### Which pressure gives AlB3As4 (Imm2) the wanted lattice parameter c

The lattice parameter c of AlB3As4 (Imm2) should come to 5.7555 Å, within 0.0030 Å. The question is which pressure achieves this, and r2SCAN+D3(BJ) calculations in VASP 6.6.1 settle it. Runs were possible at a fixed set of values, namely 0, 1.5, 3 and 4.5 GPa.

We start at 0 GPa. The result is 5.8124 Å. The value stands too high at this point. Because pressure usually shortens the lattice parameters, the right move is clear. The search goes to 3 GPa. There it finds 5.7739 Å. Following a straight line through the last two points leads to about 4.4 GPa. The nearest setting on offer is 4.5 GPa, and it yields 5.7571 Å. The value falls within the tolerance. With three runs, the search is complete.